Here the task is to find which share of Ge replaced by Ti gives GeO2 (P3_121) a density of 2.81 g/cm³, within 0.10 g/cm³, and PBEsol calculations in VASP do the work. What we have to work with is a fixed set of settings, namely 0, 33.3, 66.7 and 100 %.

The first run is at 33.3 %, and it comes out at 3.50 g/cm³.

That is too high, and from a single run we can't tell which way to move, so the second run goes at 66.7 %. It gives 2.85 g/cm³.

That is close enough, and with two runs made the search is finished.